This page records a search for the strain along [010] under uniaxial stress at which the volume per atom of CrWN2 (Pmm2) comes to 9.469 Å³, with a tolerance of 0.010 Å³. All runs use PBE in SIESTA. The set of possible runs is fixed: -2, -1, 0, +1 and +2 %.

A first calculation at 0 % yields 9.361 Å³. The current value is too low. It is known that stretching a crystal usually gives it more volume, so +1 % is the sensible next step. The run at +1 % gives 9.417 Å³. A straight line through the last two runs reaches the target at about +1.9 %. The nearest available setting is +2 %, which gives 9.471 Å³. This meets the target of 9.469 Å³ within the tolerance, so no further runs are needed.